### Among crystals that contain sulfur: a crystal with a specified minimum direct gap

Calculations with PW91 in FLEUR MaX-R8.1 are run on one candidate at a time to find which of 13 crystals that contain sulfur has a minimum direct gap of 1.874 eV, within 0.100 eV. Each structure had first been relaxed with PBEsol. Known values of mean atomic mass for all candidates are as follows.

| candidate | structure | mean atomic mass (u) |
|---|---|---|
| Li5AgSO2 | P4/mmm | 23.0 |
| SrS | rock salt | 59.8 |
| TlBiS2 | R-3m | 119.4 |
| TaCu3Se2S2 | Cmm2 | 74.2 |
| BaNa4S2Cl2 | P4/mmm | 40.5 |
| RbScS2 | R-3m | 48.6 |
| BaNa4S2Br2 | P4/mmm | 50.4 |
| Cd2HgSeS2 | Imm2 | 94.8 |
| SnSeS | Imma | 76.6 |
| Mg2SeS | P-4m2 | 39.9 |
| ZnHgSeS | R3m | 94.3 |
| CdPbS2 | P3m1 | 95.9 |
| NbCu3Se3S | R3m | 69.1 |

For crystals that contain sulfur, earlier data link a higher mean atomic mass to a smaller minimum direct gap in most cases, and this steers the selection.

The first candidate is Mg2SeS, with a minimum direct gap of 2.845 eV. As the value is above the target, NbCu3Se3S is chosen next for its higher mean atomic mass of 69.1 u. It yields 1.858 eV. The search ends with this crystal, which meets the target after two runs.